Crystals of three elements screened for mean nearest-neighbour distance

Which of 16 crystals of three elements has a mean nearest-neighbour distance of 2.55 Å, within 0.03 Å? The mean nearest-neighbour distance is calculated with PET-MAD-S 1.6 in UPET, one candidate at a time.

For guidance, here is the known mean atomic mass of each candidate:

| candidate | structure | mean atomic mass (u) |
|---|---|---|
| CdHg2Se3 | P3m1 | 125.08 |
| Li4SO | P4/mmm | 12.64 |
| Al2GaN3 | Cm | 27.62 |
| Ga3InN4 | P3m1 | 47.50 |
| Ti2NbAl3 | P-3m1 | 44.93 |
| InIrAs | half-Heusler | 127.32 |
| Cu2AgSn | P3m1 | 88.42 |
| Sc3AlN4 | P4/mmm | 27.23 |
| GaIn7As8 | Pm | 92.05 |
| Ti3PtS8 | R-3m | 49.60 |
| Cd3SeS2 | P3m1 | 80.05 |
| Li2TiF6 | P4_2/mnm | 19.53 |
| TiTaSi2 | Immm | 71.25 |
| NaAgCl2 | P3m1 | 50.44 |
| ZnGeN2 | P3m1 | 41.51 |
| Zn5Cd2Te7 | R3m | 103.21 |

Earlier work on crystals of three elements links mean atomic mass to mean nearest-neighbour distance. A higher mean atomic mass mostly comes with a larger mean nearest-neighbour distance. The choice of candidates follows this. We start with Zn5Cd2Te7, which gives 2.67 Å. The result is above the target, so we pick a crystal with a lower mean atomic mass. This is GaIn7As8, with 92.05 u. It yields 2.59 Å. A linear estimate from the last two results points to a mean atomic mass of about 86.47 u. The closest candidate left is Cu2AgSn, with 88.42 u. Its result is 2.65 Å. With Cu2AgSn, the value went the wrong way. The mean atomic mass alone does not decide the outcome. We go on. Since the result is too high, the next choice is Cd3SeS2, with a lower mean atomic mass of 80.05 u. The calculation gives 2.57 Å. The result matches the target within the tolerance. The search ends with this crystal after four runs.